Finding the biaxial strain in the (010) plane at which LuScTaNbO8 (P2) reaches a wanted volume per atom

Here I determine the biaxial strain in the (010) plane at which LuScTaNbO8 (P2) reaches a volume per atom of 12.9 Å³, within 0.1 Å³, by calculation with PBE in CP2K. Runs are only possible at 0, +1.5, +3 and +4.5 %.

At 0 % I obtain 12.3 Å³. The result is too low. I know that stretching a crystal usually gives it more volume, so the next setting is +3 %. It gives 12.6 Å³. Since the last step helped but did not reach the target, I go further, to +4.5 %. The result is 12.9 Å³. The result lies within the tolerance, and I end the search.